### Density among crystals of three elements

Goal: a density of 8.062 g/cm³, within 0.100 g/cm³. Candidates: 12 crystals of three elements. Method: r2SCAN in VASP 6.6.1, one candidate per run.

The candidates and their known mean atomic mass are listed here.

```
candidate              mean atomic mass (u)
LaAlGe (P-6m2)                        79.51
Zr2NbN3 (P-3m1)                       52.90
BaBe2As2 (I4/mmm)                     61.04
In2SeS2 (Imm2)                        74.55
Sc2InNi2 (P4/mbm)                     64.42
Nb3Al3C5 (P6_3/mmc)                   38.16
TaInS2 (P-6m2)                        89.97
Nb2Si3C5 (R3m)                        33.01
ZnSnN2 (Pmn2_1)                       53.03
Zn2Hg3Te5 (Imm2)                     137.05
TiRuTe (half-Heusler)                 92.18
LiMgAs (half-Heusler)                 35.39
```

For crystals of three elements, those with a higher mean atomic mass mostly have a higher density. This guides the choice.

1. Zr2NbN3 is calculated first. Its density is 7.574 g/cm³.
2. The result is below the target. We pick a crystal with a higher mean atomic mass. This is Sc2InNi2, at 64.42 u. It gives 6.312 g/cm³.
3. The rule of thumb did not hold for Sc2InNi2. Its result moved away from the target. The mean atomic mass is not all that counts. The search goes on. To raise the value, the next choice has a higher mean atomic mass: TiRuTe, with 92.18 u, giving 8.069 g/cm³.

This is the crystal we were looking for.